Searching among films that contain tungsten for a prescribed density of states near the Fermi level

Calculations with VASP, using PBE, are performed candidate by candidate in order to find which of 9 films that contain tungsten has a density of states near the Fermi level of 0.299 states/eV per atom, within 0.040 states/eV per atom. Previous calculations provide the mean nearest-neighbour distance for all of the candidates. These values are given below.

```
candidate     crystal structure    film  mean nearest-neighbour distance (Å)
TiW(010)                   Cmmm  11.4 Å                               2.7042
Ni2WMo2(100)               C2/m   7.9 Å                               2.5593
TaWCO(11-20)               P3m1   7.6 Å                               2.0072
WSi2(101)                I4/mmm  14.9 Å                               2.5839
WMoSi4(100)                C2/m   3.9 Å                               2.5093
WMo2(010)                  Fmmm   4.5 Å                               2.5794
TiWC2(10-10)               R-3m   3.5 Å                               2.0500
NbW2(001)                I4/mmm   9.7 Å                               2.6997
AlWCN(11-20)               P3m1   9.4 Å                               1.9319
```

In earlier results for films that contain tungsten, the mean nearest-neighbour distances and densities of states near the Fermi level have mostly risen together, a larger mean nearest-neighbour distance usually meaning a higher density of states near the Fermi level. The selection follows this pattern. For TiWC2(10-10), the first crystal calculated, the density of states near the Fermi level is 0.554 states/eV per atom. The value lies above the target, and AlWCN(11-20), whose mean nearest-neighbour distance of 1.9319 Å is smaller, is tried next. The result is 0.293 states/eV per atom. As the value lies within the tolerance of the target, this crystal is the one sought, found after two runs.